The aim is to find the share of Si replaced by P at which the lattice parameter c of Si3Ge (P-6m2) reaches 12.8167 Å, within 0.0080 Å. This is determined with PET-OMat-S calculations in UPET 0.3.1. Runs are available at 0, 1.85, 4.17 and 16.67 % and at no intermediate or further settings.

The first run, at 0 %, gives 12.8445 Å.

With the first run at the edge of the range giving too high a value, the search could only move in one direction. 4.17 % was therefore used next and gave 12.8118 Å.

This is sufficiently close to the target of 12.8167 Å, so the search ends after two runs.

By interpolation between the runs, the value 12.8167 Å corresponds to about 3.55 %.